**Matching a wanted minimum direct gap within a set of crystals that contain tin**

This search looks among 10 crystals that contain tin for one with a minimum direct gap of 1.05 eV, within 0.20 eV. Candidates are calculated one by one with B3LYP in VASP 6.6.1. The structures used here were relaxed with r2SCAN before these calculations were made. The mean atomic mass is known for all candidates. It is listed below.

| candidate | structure | mean atomic mass (u) |
|---|---|---|
| SnPb4Se2S3 | I4/mmm | 120 |
| Ba2TiSnO6 | P4/mmm | 54 |
| GeSnO4 | P2/c | 43 |
| Si2Sn3 | Cm | 82 |
| SrSnO3 | cubic perovskite | 51 |
| SnPbO3 | cubic perovskite | 75 |
| Sc2Sn2O7 | C2/m | 40 |
| SnSiO4 | P2_1 | 35 |
| SrSnO3 | I4/mcm | 51 |
| Si2SnO6 | C2/c | 30 |

We choose candidates using a trend in earlier results for crystals that contain tin. In these, the minimum direct gap is mostly smaller when the mean atomic mass is higher. Ba2TiSnO6 is the first candidate. It gives 4.68 eV. Since the value is too high, we move to a higher mean atomic mass. The candidate is Si2Sn3 (82 u), which gives 0.97 eV. This crystal is the one we looked for. The search ends here.